# Screening of crystals that contain cobalt for a given density of states near the Fermi level

We sought the crystal among 12 crystals that contain cobalt whose density of states near the Fermi level is 1.024 states/eV per atom, within 0.030 states/eV per atom. The density of states near the Fermi level was calculated for one candidate at a time with TPSS in Quantum ESPRESSO 7.5. All structures were first relaxed with PBEsol, a method other than the one used here.

Each candidate is listed below with its known mean atomic mass.

| candidate | structure | mean atomic mass (u) |
|---|---|---|
| CoRh | Cmcm | 81 |
| CoSi | NiAs type | 44 |
| FeCoNiPt | Pmmm | 92 |
| CoSi | P6_3/mmc | 44 |
| CoRuWMo | Pmmm | 110 |
| TiCoRuMo | Pmmm | 76 |
| AlCoAg2 | P3m1 | 75 |
| TaCoRuMo | Pmmm | 109 |
| CoSi | Pmmn | 44 |
| FeCoB2 | Pmc2_1 | 34 |
| TiTaCo6 | P-6m2 | 73 |
| Co2NiPtSi4 | Pm | 60 |

Earlier results for crystals that contain cobalt show that those with a higher mean atomic mass mostly have a higher density of states near the Fermi level. This trend guides the choice of candidates.

The first calculation, for FeCoB2, gave 0.442 states/eV per atom. Since the value was below the target, we chose a crystal with a higher mean atomic mass. The choice was CoRh, at 81 u, which gave 1.075 states/eV per atom. A straight line through the last two results puts the target at a mean atomic mass of about 77 u. Of the remaining candidates, TiCoRuMo comes nearest, at 76 u, and it gave 1.227 states/eV per atom. The value for TiCoRuMo moved away from the target, which the rule of thumb did not predict. Other factors besides the mean atomic mass are involved. To lower the result, the next candidate needed a lower mean atomic mass. Co2NiPtSi4, with 60 u, gave 0.291 states/eV per atom. A linear estimate from the last two results places the target near a mean atomic mass of 73 u. The closest remaining candidate is TiTaCo6 (73 u), which gave 1.027 states/eV per atom. It is therefore the crystal that was looked for. The search required five runs.